Which of the crystals of two elements has the wanted band gap?

Task: which of 8 crystals of two elements has a band gap of 1.8 eV, within 0.1 eV? We calculate the band gap with RPBE+D3(BJ) in PySCF, one candidate at a time. We did not relax the structures with the same method. The relaxation was done before, with PBE. For every candidate, the mean atomic mass is known in advance. Here it is.

```
candidate	mean atomic mass (u)
GaN (wurtzite)	41.87
HgTe (zinc blende)	164.09
InP (zinc blende)	72.90
AlAs (zinc blende)	50.95
AlN (wurtzite)	20.49
ZnTe (zinc blende)	96.49
InN (wurtzite)	64.41
AlSb (zinc blende)	74.37
```

Which candidate comes next? For crystals of two elements, earlier results help. A higher mean atomic mass there mostly means a smaller band gap.

Candidate 1 is InN. We get a band gap of 0.0 eV. This is too low. So we pick a crystal with a lower mean atomic mass: AlN, with 20.49 u. It gives 4.2 eV. The linear estimate for the mean atomic mass is about 45.59 u. No crystal left matches it exactly. GaN comes closest with 41.87 u and gives 1.8 eV. This value is close enough to 1.8 eV. We have found our crystal.